# Which pressure brings H8C14N (C2/c) to the target band gap?

Here we search for the pressure at which the band gap of H8C14N (C2/c) equals 1.26 eV to within 0.01 eV, using rVV10 in VASP. The settings we can compute are limited to 0, 1.5, 3, 4.5 and 6 GPa.

At 3 GPa, the first run gives 1.31 eV. This is above the target, and one point is not enough to show which way to move. A second run at 0 GPa gives 1.43 eV.

From a straight line through the two latest points, the target should lie near 4.3 GPa. At 4.5 GPa, the nearest available setting, we get 1.26 eV. With that, the result is within the tolerance and the search is done.

Below is the full list of runs described so far, in the order in which they were made.

| pressure (GPa) | band gap (eV) |
|---|---|
| 3 | 1.31 |
| 0 | 1.43 |
| 4.5 | 1.26 |